### W3MoSe7S (P3m1): the biaxial strain in the (0001) plane needed for a wanted density

At which biaxial strain in the (0001) plane does the density of W3MoSe7S (P3m1) reach 8.555 g/cm³, within 0.020 g/cm³? I answer this with rev-vdW-DF2 calculations in VASP. I can run calculations only at the following settings: -1, 0, +1 and +2 %.

I start at 0 % and obtain 8.427 g/cm³.

The value so far is too low. Since stretching a crystal usually lowers its density, I moved to −1 %, which gives 8.558 g/cm³.

This meets the target within the tolerance, which ends the search after two runs.

Exactly 8.555 g/cm³ would lie at roughly −0.98 %, interpolating between runs.